We sought the share of Se replaced by S at which the density of RbBSe3 (P2_1/c) reaches 3.1 g/cm³, within 0.1 g/cm³, using PBEsol calculations in GPAW 26.7.0. Runs can be carried out only at 0, 25, 58.3, 83.3 and 100 %, with no intermediate settings.

At 0 %, the initial run returns 4.2 g/cm³. With the first run placed at one end of the range of settings and its result too high, all remaining candidates lie on a single side. Among them, 25 % comes next, and it gives 3.9 g/cm³. The last step went in the right direction but not far enough, so we continued further to 83.3 %, which gives 3.1 g/cm³. This value is within the tolerance, so the search ends after three runs.